This search looks for the strain along [1-100] under uniaxial stress that brings the density of states near the Fermi level of Ti2O3 (R-3c) to 0.402 states/eV per atom within 0.008 states/eV per atom, using GPAW 26.7.0 with r2SCAN. The set of settings that can be run is fixed to -1.5, 0, +1.5 and +3 %.

Our first setting is −1.5 %, which gives 0.500 states/eV per atom. With the first run at the end of the range already too high, every remaining candidate lies on one side. The workflow picks 0 % and obtains 0.456 states/eV per atom. Drawing a straight line through the last two points puts the target near +1.8 %. We run at +1.5 %, the closest setting we can use, and get 0.408 states/eV per atom. This meets the target within the tolerance. The search took three runs in total.

For reference, here are all of the runs from this section in the order they were made.

| strain (%) | DOS within 0.2 eV of the Fermi level (states/eV per atom) |
|---|---|
| −1.5 | 0.500 |
| 0 | 0.456 |
| 1.5 | 0.408 |